# Tuning the surface energy of NiGe (Pnma) by varying the thickness of a film with (100) faces

Using PBE in VASP 6.6.1, we searched for the thickness of a film with (100) faces at which the surface energy of NiGe (Pnma) came to 1.71 J/m², within 0.01 J/m². We were able to run the calculations at 5.4, 8.1, 10.8 and 13.5 Å and at no other settings.

The first setting tried was 8.1 Å, and the result was 1.68 J/m².

The value was below the target. Since one run could not show the direction, a second run was made at 5.4 Å, which gave 1.54 J/m².

Going the other way, the next run was made at 10.8 Å. It gave 1.69 J/m².

The change went the right way but fell short of the target, so I went further, to 13.5 Å. It gave 1.71 J/m².

This met the target of 1.71 J/m² within the tolerance, so the search was complete.